Calculations with PBEsol in VASP are used to find the biaxial strain in the (001) plane at which the volume per atom of Fe2Ni3Pt3 (P-4m2) is 12.47 Å³, within 0.02 Å³. Runs can be performed at -3, -2, -1 and 0 % and at no other settings.

A first calculation at −2 % gives 12.35 Å³. The current value is too low. It is known that stretching a crystal usually gives it more volume. The search therefore moves to 0 %, which yields 12.58 Å³. From a linear estimate based on the last two runs, the target lies at about −1.0 %. The next run is therefore made at −1 %, the nearest available setting, and gives 12.46 Å³. The target, 12.47 Å³, is thus reached within the tolerance after three runs.